Among 9 crystals of space group P4/mmm I want to find one with an effective hole mass of 2.374 mₑ, within 0.050 mₑ. The effective hole mass is computed with PBE in VASP for one candidate after another. Earlier calculations give me the minimum direct gap for each candidate, as follows.

```
candidate   minimum direct gap (eV)
CaTi2SnO6                      1.73
CdPbF4                         3.54
ZrPbSeO2                       1.17
Sr3Zr2SnO9                     3.05
K2SrSnCl6                      1.72
Li4PbSe2I2                     0.87
CaZr2SnS6                      0.69
Sr3HfTi2O9                     2.10
SrHfAl2O6                      2.75
```

Earlier results tell me that, for crystals of space group P4/mmm, the effective hole mass mostly follows the minimum direct gap. This guides which candidate I try next.

To begin, I calculate Sr3HfTi2O9 and obtain an effective hole mass of 1.458 mₑ.

That is too low, so I turn to a crystal with a larger minimum direct gap: CdPbF4, at 3.54 eV. It gives 2.342 mₑ.

That meets the target 2.374 mₑ within the tolerance, so the search ends with this crystal.